# A target maximum zone-centre phonon frequency without LO shift among elemental crystals

There are 13 candidates, all elemental crystals. The goal is a maximum zone-centre phonon frequency without LO shift of 494 cm⁻¹, with a tolerance of 9 cm⁻¹. Calculations use PBEsol in SIESTA, one crystal at a time. Known values of the mean nearest-neighbour distance, from earlier calculations, are as follows:

```
candidate,mean nearest-neighbour distance (Å)
Li (hcp),3.03
Ga (Cmce),2.50
Sn (hcp),3.33
Zn (hcp),2.62
Y (hcp),3.49
Si (R-3),2.37
Re (hcp),2.73
Ta (P6/mmm),2.70
Au (P6_3/mmc),2.89
Sn (I4_1/amd),3.04
Ru (hcp),2.64
Ge (I4_1/amd),2.68
Sn (P6_3/mmc),2.84
```

Among elemental crystals, a larger mean nearest-neighbour distance mostly goes with a lower maximum zone-centre phonon frequency without LO shift. Earlier results show this. The choice of candidate follows it.

The first candidate is Sn (P6_3/mmc). Its maximum zone-centre phonon frequency without LO shift comes out at 194 cm⁻¹.

That is too low. The next candidate has a smaller mean nearest-neighbour distance: Si, at 2.37 Å. It gives 489 cm⁻¹.

This crystal meets the target of 494 cm⁻¹. The search stops.